Goal: a density of states near the Fermi level of 0.89 states/eV per atom ± 0.02 states/eV per atom for TiAl3 (I4/mmm), by varying the thickness of a film with (100) faces. Calculations: PBEsol, VASP 6.6.1. The calculations can be run at 3.8, 5.7, 7.6 and 9.5 Å and at no other setting.

The run at 3.8 Å comes out at 1.06 states/eV per atom. Since the first run, at an end setting, already gave a value that is too high, only one side is left. Next: 5.7 Å, giving 0.88 states/eV per atom. This matches 0.89 states/eV per atom within the tolerance. The search ends after two runs.